For MgP4 (P2_1/c), we want a formation energy of -0.302 eV/atom (within 0.006 eV/atom) and ask which share of P replaced by As gives it. Calculations with PET-OMat-S in UPET were used to find out. Our choice was restricted to the settings we could actually run, which were 0, 12.5, 50, 75 and 100 %.

At 50 %, the result is -0.237 eV/atom. Since this is too high and we do not yet know which way the value changes, we also ran 12.5 %, which gives -0.305 eV/atom.

We stopped here, since this result is within the tolerance. In total the search took two runs. An interpolation between the runs puts the exact value of -0.302 eV/atom at about 14.2 %.